We look for the biaxial strain in the (001) plane that brings the strain normal to the plane of ZnCd2SnO4 (Pm) to 3.4 %, with a tolerance of 0.3 %. Each run uses r2SCAN+D3(BJ) in VASP. You can run the calculation only at -2.4, -1.2, +1.2 and +2.4 %.

At +1.2 %, the first calculation yields -1.7 %. So far the result is too low. We know that a crystal that is stretched in a plane usually gets thinner across it. This tells us which side to search, and the next run uses -1.2 %, which gives 1.7 %. The last two runs, joined by a straight line, suggest about -2.4 %. The closest available choice is -2.4 %, and it yields 3.4 %. That meets the target within the tolerance. The search ends here, after three runs.